The task was to set the share of In replaced by Ga so that InN (zinc blende) had a band gap of 1.48 eV, within 0.10 eV. Calculations with mBJ in VASP answered it. A prior relaxation with PBEsol supplied the crystal structures. Runs were possible only at 0, 25, 50, 75 and 100 %.

We started at 100 %. The result was 2.91 eV. The first run had used the setting at one end of the range. Its result was too high. Only settings on one side were left. The next was 75 %. It gave 2.11 eV.

From the last two runs, a straight line gave about 55 %. We took 50 %, the closest available. It gave 1.42 eV. That fell within the tolerance. No further run was needed.